At what share of Hf replaced by Zr is the density of Hf6CN5 (C2/m) equal to 12.63 g/cm³, within 0.30 g/cm³? We settle this with r2SCAN calculations in VASP. Only the settings 0, 16.7, 66.7, 83.3 and 100 % can actually be computed here.

The first run, at 100 %, gives 7.11 g/cm³. We started at the edge of the range and landed too low. From here the search can only go one way, so we try 83.3 %. This gives 8.17 g/cm³. A linear estimate from the last two points puts the target near 13 %, so we run at 16.7 %, the closest setting, and get 12.56 g/cm³. This is within the tolerance, and no further runs are needed.